### Searching crystals of space group Immm for a wanted mean nearest-neighbour distance

Among 8 crystals of space group Immm, we look for one that reaches a mean nearest-neighbour distance of 2.802 Å, within 0.040 Å, calculating each candidate with LDA in GPAW 26.7.0.

Each candidate comes with a known mean atomic mass, as listed below:

```
candidate  mean atomic mass (u)
GaSb                         96
Ca2AgPd2                     80
Li9BiSb2                     43
TiNb2C3                      45
TiGeO4                       31
SiGe3O8                      31
Rb2PdTe2                    107
ZrTiGe2O8                    34
```

To choose among the candidates, the search uses what earlier results show for crystals of space group Immm, namely that a higher mean atomic mass mostly comes with a larger mean nearest-neighbour distance. The search starts with SiGe3O8, whose mean nearest-neighbour distance comes out as 1.823 Å. Too low, so we pick a crystal with a higher mean atomic mass, namely GaSb at 96 u. It yields 2.802 Å. This value meets the target of 2.802 Å, so the search has found its crystal.